## Matching a required elastic constant C11 within crystals of space group P-3m1

Goal: among 11 crystals of space group P-3m1, find one with an elastic constant C11 of 398 GPa within 10 GPa. The elastic constant C11 is computed with MACE-MPA-0 in MACE for one candidate after another.

For each candidate, the mean nearest-neighbour distance is known from earlier calculations:

```
candidate    mean nearest-neighbour distance (Å)
Al8InPb3                                    2.88
Ti3Ta3Al2C4                                 2.26
TiMnSb2                                     2.74
LaSc2N3                                     2.35
TiNbC2                                      2.24
Nb2CrCN2                                    2.14
ZnCu2O3                                     2.14
Nb4CS2N                                     2.29
MnPtTe2                                     2.84
K2BaS2                                      3.12
VWN2                                        2.12
```

Earlier results for crystals of space group P-3m1 show that those with a larger mean nearest-neighbour distance mostly have a lower elastic constant C11. This relation guides the choice among the candidates.

1. For Ti3Ta3Al2C4, the first candidate, I get 387 GPa.
2. Since the result is below the target, I picked a crystal with a smaller mean nearest-neighbour distance: TiNbC2, at 2.24 Å. It gives 402 GPa.

This crystal meets the criterion, so I stopped after two runs.